# Protocol: the share of Ti replaced by Ge needed for a target density of TiO2 (P6_222)

At which share of Ti replaced by Ge does the density of TiO2 (P6_222) come to 2.96 g/cm³, within 0.06 g/cm³? I settle this with MACE-MPA-0 calculations in MACE 0.3.16. The set of settings I can compute is fixed to 0, 33.3, 66.7 and 100 %, and no other setting can be checked.

At 100 %, the first calculation yields 3.45 g/cm³.

The first run, at the extreme end of the available settings, gave a result that was too high, so only the settings on one side of it remain. I continue with 66.7 %, which gives 2.96 g/cm³.

This is within the tolerance, so I stop here.